For ZrHf3O8 (I-42m), the in-plane stress depends on the biaxial strain in the (001) plane. Runs with PET-OMAD-S in UPET find the biaxial strain in the (001) plane that gives 6.120 GPa, within 1.000 GPa. Runs are possible only at -2, -1, +1 and +2 %.

First run at −2 %. Result: −12.158 GPa. Result so far: too low. From physics, more stretching needs more tensile stress. The search therefore continues with +1 %, which gives 5.441 GPa. This is within the tolerance. The search ends.